Which of 8 crystals that contain sulfur has an effective hole mass of 0.604 mₑ, to within 0.020 mₑ? We calculate the effective hole mass for one candidate at a time, using PBE+D3(BJ) in CP2K 2026.2.

We start from what earlier calculations have already established, namely the minimum direct gap of each candidate, given in the table that follows.

| candidate | minimum direct gap (eV) |
|---|---|
| RbLaS2 (R-3m) | 2.7 |
| Ga2SeS (P6_3mc) | 1.2 |
| GeSn3S8 (P2/m) | 0.9 |
| GaCuS2 (I-42d) | 0.7 |
| Ga4TeSe2S (P2/m) | 0.7 |
| Ga8Se7S (P3m1) | 0.7 |
| Ga8Se7S (Cm) | 0.8 |
| Sb2SeSI2 (P2_1/m) | 1.4 |

Among crystals that contain sulfur, earlier results show that a larger minimum direct gap mostly goes with a larger effective hole mass. This trend helps us decide which candidate to try next. For Ga8Se7S (P3m1), our first candidate, the result is 0.217 mₑ. This is too low, so we turn to a crystal with a larger minimum direct gap: Sb2SeSI2, whose minimum direct gap is 1.4 eV. It gives 1.224 mₑ. If the last two results are joined by a straight line, the target falls at a minimum direct gap of about 1.0 eV. The remaining candidate closest to this is GeSn3S8, with 0.9 eV, and we find 0.647 mₑ. Joining the last two results by a straight line, we expect the target near a minimum direct gap of 0.9 eV. The closest remaining candidate is Ga8Se7S (Cm), at 0.8 eV, which yields 0.217 mₑ. We now check whether any candidate remains worth computing. The results collected so far, interpreted through the rule that guided the search, indicate that the wanted crystal has a minimum direct gap between 0.8 eV and 0.9 eV. Among the untried candidates there is none with a minimum direct gap in that range, so the search for 0.604 mₑ ends here after four runs. The closest value we reached was 0.647 mₑ, belonging to GeSn3S8.